**A screen of crystals that contain germanium by longitudinal speed of sound**

Among 12 crystals that contain germanium, one was sought with a longitudinal speed of sound of 6.209 km/s, within 0.200 km/s. The PBEsol calculations, run in the unnamed plane-wave code, took one candidate at a time.

The table below shows the volume per atom for every candidate, taken from earlier calculations.

```json
[
  {"candidate": "Fe2Si3Ge", "structure": "I4mm", "volume per atom (Å³)": 12.607},
  {"candidate": "GeSe", "structure": "R3m", "volume per atom (Å³)": 21.770},
  {"candidate": "Si3GePb2C6", "structure": "P31m", "volume per atom (Å³)": 12.908},
  {"candidate": "GeTe", "structure": "R3m", "volume per atom (Å³)": 26.189},
  {"candidate": "WMoGeC", "structure": "P3m1", "volume per atom (Å³)": 12.752},
  {"candidate": "Zr3Mn3Ir3Si2Ge", "structure": "Imm2", "volume per atom (Å³)": 14.235},
  {"candidate": "GeO", "structure": "rock salt", "volume per atom (Å³)": 12.965},
  {"candidate": "Ge3SnSe8", "structure": "C2", "volume per atom (Å³)": 27.853},
  {"candidate": "SrAl3Ge3Pb2H3", "structure": "R3", "volume per atom (Å³)": 18.691},
  {"candidate": "Pt4SiGe", "structure": "P4/mmm", "volume per atom (Å³)": 15.880},
  {"candidate": "Mg2GeSnAs4", "structure": "I-4", "volume per atom (Å³)": 26.050},
  {"candidate": "VMoSi2Ge2", "structure": "Aem2", "volume per atom (Å³)": 13.728}
]
```

Among crystals that contain germanium, a larger volume per atom had mostly gone together with a lower longitudinal speed of sound in earlier results. The search made use of this.

First came Zr3Mn3Ir3Si2Ge, and its longitudinal speed of sound turned out to be 5.505 km/s. Since the value was below the target, Fe2Si3Ge was tried next, with a smaller volume per atom of 12.607 Å³. The result was 7.610 km/s. A linear estimate from the last two results pointed to a volume per atom of roughly 13.691 Å³. The closest candidate left was VMoSi2Ge2 (13.728 Å³), which gave 7.294 km/s. The search ended without a match. Judging by the results so far and the rule that had guided the search, the crystal we wanted should have had a volume per atom between 13.728 Å³ and 14.235 Å³, yet none of the untried candidates fell in that range. The closest result, after three runs, was that of Zr3Mn3Ir3Si2Ge, at 5.505 km/s.